## Finding the biaxial strain in the (001) plane that gives B6AsP2N3 (Cm) a target density

For B6AsP2N3 (Cm), I want the biaxial strain in the (001) plane that puts the density at 3.68 g/cm³, within 0.01 g/cm³. The runs use PBEsol in VASP. Runs were possible only at 0, +1, +2 and +3 %, so the answer is limited to these settings.

I start at +1 %, which gives 3.75 g/cm³.

So far the result is too high, and stretching a crystal usually lowers its density. I therefore tried +2 % next and got 3.68 g/cm³.

This is within the tolerance, so I stopped after two runs.